The aim here is to find the pressure at which ZnGa4CdO8 (F-43m) has a band gap of 2.207 eV, give or take 0.010 eV. Each run uses PBEsol in VASP. The available settings are limited to 2.5, 5, 7.5 and 10 GPa.

The first run, at 2.5 GPa, gives 2.062 eV. Run one used an extreme setting, and its value was too low. That leaves settings on one side only, and 5 GPa comes next, giving 2.137 eV.

A straight line through the last two runs reaches the target at about 7.3 GPa. The nearest available setting is 7.5 GPa, which gives 2.209 eV. This result is within tolerance, and the search is done.